Picking one of the crystals of two elements by its Drude plasma energy

Which of 9 crystals of two elements reaches a Drude plasma energy of 7.830 eV, within 0.100 eV? We compute candidates one by one using PBE in GPAW 26.7.0. Below, the table gives each candidate with its Fermi velocity from earlier calculations.

```
candidate,mean Fermi velocity (×10⁵ m/s)
VNi2 (Immm),3.32
HfGa2 (P6/mmm),6.74
BaHg (CsCl type),6.33
LiAg (I4_1/amd),8.58
WMo2 (I4/mmm),6.91
VB2 (P6/mmm),4.78
AuSn3 (Cu3Au type),8.71
AuPd3 (Cu3Au type),2.87
NbCu (NiAs type),2.62
```

Among crystals of two elements, a higher Fermi velocity mostly goes with a higher Drude plasma energy, according to earlier results. The search uses this to pick candidates. First candidate: AuPd3. Its Drude plasma energy comes out at 6.078 eV. We need a higher value and turn to VB2, with a higher Fermi velocity of 4.78 ×10⁵ m/s. It returns 5.971 eV. VB2 breaks the expected trend and moves the value away from the target. We note that the Fermi velocity is not everything and continue. Since the value is too low, we try WMo2, which has a higher Fermi velocity (6.91 ×10⁵ m/s). Result: 7.867 eV. That matches 7.830 eV, and the search ends with this crystal after three runs.